Finding the strain along [010] under uniaxial stress that gives CoRu3 (Imm2) a chosen mean nearest-neighbour distance

The question is at which strain along [010] under uniaxial stress the mean nearest-neighbour distance of CoRu3 (Imm2) reaches 2.625 Å, within 0.003 Å. Calculations with PET-OMat-S in UPET answer it. Runs are available only at -3, -1.5, 0, +1.5 and +3 %.

The first run, at 0 %, gives 2.592 Å.

So far the value is too low. It is known that stretching a crystal usually moves its atoms apart. The search therefore moves to +3 %, which gives 2.631 Å.

The target lies between the results at 0 % and +3 %. So the next run is at +1.5 %, between the two. It gives 2.615 Å.

The settings +1.5 % and +3 % are neighbours. The target of 2.625 Å lies between their results. Neither result is within the tolerance. The closest is +3 %, with 2.631 Å. A straight line between the two results reaches the target at about +2.4 %.